Goal: find the shear strain between [001] and [010] at which the band gap of Al2Ga2AsP3 (Amm2) reaches 1.12 eV, within 0.01 eV. We run PBEsol calculations in Quantum ESPRESSO 7.5. The only settings we can calculate are 0, +1.8, +3.6 and +5.4 %.

We begin with +5.4 %, which yields 0.99 eV. Since the first run already uses an extreme setting and its value is too low, the search can only move one way. +3.6 % is next and gives 1.12 eV. The value is close enough to 1.12 eV, so the search closes after two runs.